**The pressure at which AlAu2 (I4/mmm) attains a given lattice parameter a**

Calculations with PBEsol in SIESTA serve to find the pressure at which the lattice parameter a of AlAu2 (I4/mmm) equals 3.246 Å within 0.006 Å. No settings other than 0, 4, 8, 12 and 16 GPa were accessible to the calculations.

A first calculation at 0 GPa gives 3.329 Å.

Since pressure usually shortens the lattice parameters and the present value is too high, 4 GPa is the natural next setting. It yields 3.298 Å.

Drawn through the last two runs, a straight line meets the target at about 10.7 GPa. The next run is at 12 GPa, the nearest setting, and gives 3.244 Å.

This is close enough to the target, and three runs suffice.